The aim here is to find the pressure that gives Lu4Ti3O12 (R-3) a lattice parameter a of 5.341 Å within 0.004 Å. All calculations were done with r2SCAN in VASP. Only 0, 4, 8 and 16 GPa can be used as settings.

Starting at 0 GPa, I obtain 5.381 Å.
At this point the result was too high. It is known that pressure usually shortens the lattice parameters, so the next run used 8 GPa and gave 5.339 Å.
This falls within the tolerance, which ends the search after two runs.
By interpolation between the runs, the value of exactly 5.341 Å corresponds to roughly 7.62 GPa.